The target is a density of states near the Fermi level of 1.010 states/eV per atom for VCl3 (single layer), with a tolerance of 0.020 states/eV per atom. We vary the biaxial strain in its plane and compute each setting with PBE in Quantum ESPRESSO. We restrict the calculations to the settings -1.2, 0, +1.2 and +2.4 %, since the setup admits no others.

At 0 %, the first calculation yields 0.905 states/eV per atom. Too low. A single run gives no direction, so we add a run at +1.2 %, which yields 0.801 states/eV per atom. Drawing a straight line through the last two results, we expect the target at about −1.2 %. The run at −1.2 %, the nearest setting, yields 1.021 states/eV per atom. The result meets the target of 1.010 states/eV per atom within the tolerance, so the search stops here.